Which of these 13 crystals of space group P6_3/mmc has a density of 5.70 g/cm³, within 0.30 g/cm³? We find out by calculating one candidate after another with revPBE in GPAW. The table lists the known mean atomic mass of each candidate.

| candidate | mean atomic mass (u) |
|---|---|
| ZrAs | 83.07 |
| BeAgAs | 63.93 |
| LiBeAs | 30.29 |
| Ni2Ge | 63.34 |
| CaGa2P2 | 48.29 |
| Ag | 107.87 |
| Al | 26.98 |
| NbC | 52.46 |
| BeCuAs | 49.16 |
| NaNbS2 | 45.00 |
| GaMo2 | 87.21 |
| Si | 28.09 |
| Ge | 72.63 |

The choice is guided by earlier results for crystals of space group P6_3/mmc, in which a higher mean atomic mass mostly meant a higher density.

We start with LiBeAs, which gives 3.11 g/cm³.

The value falls short. A higher mean atomic mass should help, so BeCuAs, at 49.16 u. It gives 5.52 g/cm³.

This is the crystal that was sought, with a value matching 5.70 g/cm³.